Locating the biaxial strain in the (001) plane at which Na2FeO3 (Cmc2_1) reaches a target band gap

This section determines the biaxial strain in the (001) plane that gives Na2FeO3 (Cmc2_1) a band gap of 0.59 eV, within 0.01 eV, from LDA+U calculations in SIESTA 5.4.2. The available settings are limited to -0.5, 0, +0.5 and +1 %.

Our starting point is +0.5 %, with a result of 0.52 eV. This is too low, and a single run does not show which way to go, so we add a run at +1 %. It gives 0.49 eV.

The last two runs define a straight line that meets the target at about −0.67 %. We therefore calculate at −0.5 %, the nearest option, which gives 0.59 eV. The result meets the target of 0.59 eV within the tolerance, so the search stops after three runs.